### Candidates for a given formation energy among crystals of space group P3m1 that contain carbon

It is to be found which of 10 crystals of space group P3m1 that contain carbon reaches a formation energy of 0.37 eV/atom to within 0.07 eV/atom. For this, WC calculations in SIESTA are run on one candidate at a time.

Below, the candidates are listed together with their volume per atom, known from earlier calculations.

```
candidate	volume per atom (Å³)
HfTiCN	10.898
Ge2Pb5C3	23.323
HfSiC2	13.150
Ge2Sn5C3	20.671
Si7C	17.728
TiNbCN	10.623
MoSi2C3	11.266
TiSiC2	11.683
Si5Ge2C3	13.765
SiC	10.495
```

Earlier results for crystals of space group P3m1 that contain carbon show that those with a larger volume per atom mostly have a higher formation energy. This trend is used to guide the choice of candidates.

A first calculation was made for Ge2Pb5C3, giving 1.12 eV/atom. That is too high, so the next candidate should have a smaller volume per atom: Si7C, with a volume per atom of 17.728 Å³. It gives 0.24 eV/atom. Since the result was too low, Ge2Sn5C3 was chosen next for its larger volume per atom of 20.671 Å³. A value of 0.68 eV/atom was obtained. The search has been concluded without a match. On the basis of the results obtained so far and the rule used to guide the search, the wanted crystal is expected to have a volume per atom between 17.728 Å³ and 20.671 Å³, but none of the untried candidates falls in that range. The closest result, 0.24 eV/atom, was obtained for Si7C.